**Screening crystals of space group Pmn2_1 for a chosen minimum optical phonon frequency**

Which of 10 crystals of space group Pmn2_1 reaches a minimum optical phonon frequency of 61 cm⁻¹, within 3 cm⁻¹? Each candidate is calculated in turn with LDA in CP2K.

For each candidate the mean nearest-neighbour distance is known from earlier calculations and appears in the following table.

```
candidate  mean nearest-neighbour distance (Å)
In2PBr                                  2.6337
Al2AsP                                  2.3709
FeSbAs                                  2.3893
Al2SbAs                                 2.4869
CrCS                                    1.7890
ZrTiN                                   2.1132
Ge7C                                    2.1992
Si3Ge                                   2.3399
GaAlSb2                                 2.6263
Bi2PICl2                                2.7311
```

Among crystals of space group Pmn2_1, a larger mean nearest-neighbour distance has mostly come with a lower minimum optical phonon frequency in earlier results, which guides the selection.

1. First, Si3Ge is calculated, giving 99 cm⁻¹.
2. Too high. Moving to a larger mean nearest-neighbour distance, the next candidate is Bi2PICl2 (2.7311 Å), which gives 27 cm⁻¹.
3. The last two results, joined by a straight line, point to a mean nearest-neighbour distance of about 2.5464 Å. Of the remaining crystals, Al2SbAs, with 2.4869 Å, is closest and gives 62 cm⁻¹.

The crystal sought is thus found, its value meeting the target of 61 cm⁻¹ within the tolerance.